Which share of Si replaced by Ge gives Li2Si2O5 (Ccc2) the lattice parameter a we want?

At which share of Si replaced by Ge does the lattice parameter a of Li2Si2O5 (Ccc2) reach 5.81 Å, within 0.01 Å? We answer this with SevenNet-0+D3(BJ) calculations in SevenNet 0.13.0. You can only run the calculation at the following settings: 0, 25, 50, 75 and 100 %.

At 75 %, the first calculation gives 5.92 Å.
Too high so far. Since one run says nothing about the direction, we add a run at 50 %. It gives 5.88 Å.
The linear estimate from the last two runs is about 6 %. Of the available settings, 0 % is nearest. It gives 5.81 Å.
This is within the tolerance, so the search ends here.